**Finding the biaxial strain in the (110) plane that gives HfAl3 (I4/mmm) the wanted mean nearest-neighbour distance**

What we want is the biaxial strain in the (110) plane at which HfAl3 (I4/mmm) has a mean nearest-neighbour distance of 2.7879 Å, give or take 0.0020 Å. To find it, we run r2SCAN calculations in VASP. Our options for the calculation are 0, +1, +2 and +3 %. Any answer has to be one of these.

The first run, at 0 %, gives 2.8099 Å. Look at where we started: an end of the range, and the value was already too high. Only one direction is left, so we go to +1 %, which gives 2.8006 Å. If the change were linear, the target would be at about +2.4 %. Nearest to that is +2 %, and the run there gives 2.7921 Å. The last step helped, but only partly, so we push on to +3 % and get 2.7843 Å. Neither +2 % nor +3 % gets within the tolerance, even though 2.7879 Å lies between their results and they are neighbouring settings. So no setting fits. +3 % is the nearer one at 2.7843 Å, and a straight-line estimate gives about +2.5 %.

To keep track, the table below lists every run in the order we made them.

| strain (%) | mean nearest-neighbour distance (Å) |
|---|---|
| 0 | 2.8099 |
| 1 | 2.8006 |
| 2 | 2.7921 |
| 3 | 2.7843 |